## Identifying a crystal with a prescribed density among crystals of two elements

We searched among 11 crystals of two elements for one with a density of 6.6 g/cm³, within 0.3 g/cm³, calculating the density with revPBE+D4 in VASP 6.6.1 for one candidate at a time.

The table below gives the known mean atomic mass for every candidate.

| candidate | mean atomic mass (u) |
|---|---|
| HfC (rock salt) | 95.25 |
| SnO2 (P4_2/mnm) | 50.24 |
| EuS (rock salt) | 92.01 |
| HfO2 (Pca2_1) | 70.16 |
| ScF3 (ReO3 type) | 25.49 |
| FeO (rock salt) | 35.92 |
| AlRu (CsCl type) | 64.03 |
| TlBi2 (P6/mmm) | 207.45 |
| GaAs (zinc blende) | 72.32 |
| ScAl3 (Cu3Au type) | 31.48 |
| HfO2 (fluorite) | 70.16 |

Since earlier results for crystals of two elements show that a higher density is mostly found where the mean atomic mass is higher, the search was directed accordingly.

We began with GaAs, for which the calculation yields 5.4 g/cm³.

This is below the target, so we turned to a crystal with a higher mean atomic mass, namely EuS (92.01 u), which gives 6.3 g/cm³.

The crystal thus meets the target of 6.6 g/cm³ within the tolerance and is the one the search was aimed at.